Using GFN1-xTB in tblite 0.8.0, I vary the pressure until the lattice parameter b of AlB5N6 (Cm) is 2.6339 Å to within 0.0020 Å. Runs are possible at 0, 4, 8 and 16 GPa and at no other setting.

Run 1 at 16 GPa: 2.5906 Å. Result is too low. From physics, pressure usually shortens the lattice parameters. Next I ran 4 GPa, and it gave 2.6217 Å. The last two runs, joined by a straight line, point to about -0.7 GPa. The closest I can take is 0 GPa, which gives 2.6332 Å. Good enough: the result is within tolerance, and I made three runs in total.